The question is which of 12 films with (100) faces has an ionisation energy of 8.47 eV, to within 0.05 eV. The ionisation energy is calculated for one candidate at a time with CP2K at the LDA level. The crystal structures had previously been relaxed with r2SCAN.

For each candidate the band gap has been computed before, and the results are set out here.

| candidate | crystal structure | film | band gap (eV) |
|---|---|---|---|
| ZnCdHgTe3(100) | Imm2 | 4.5 Å | 1.768 |
| GaAlN2(100) | Pca2_1 | 8.2 Å | 2.120 |
| Ga2In3P5(100) | C2 | 18.0 Å | 1.025 |
| Zn2CdSeS2(100) | I-4m2 | 4.0 Å | 2.202 |
| ZnCd2Se2S(100) | I-4m2 | 4.2 Å | 1.963 |
| YSc2InN4(100) | I4/mmm | 9.3 Å | 0.917 |
| GaAlAs2(100) | Pmn2_1 | 10.1 Å | 0.817 |
| Ga5As2P3(100) | C2 | 17.5 Å | 1.004 |
| In3SbAsP(100) | Imm2 | 8.7 Å | 0.541 |
| GeSiC2(100) | P-4m2 | 7.9 Å, H-capped | 2.175 |
| KHF2(100) | I4/mcm | 8.4 Å | 6.765 |
| In3SbAs2(100) | I-4m2 | 6.6 Å | 0.243 |

Among films with (100) faces, a larger band gap has generally gone together with a higher ionisation energy in earlier results. The search makes use of this. We begin with In3SbAs2(100), which gives 4.82 eV. To raise the result, a candidate with a larger band gap is needed, and KHF2(100) (6.765 eV) is calculated next, giving 8.46 eV. As the value lies within the tolerance of the target, this crystal is the one sought, found after two runs.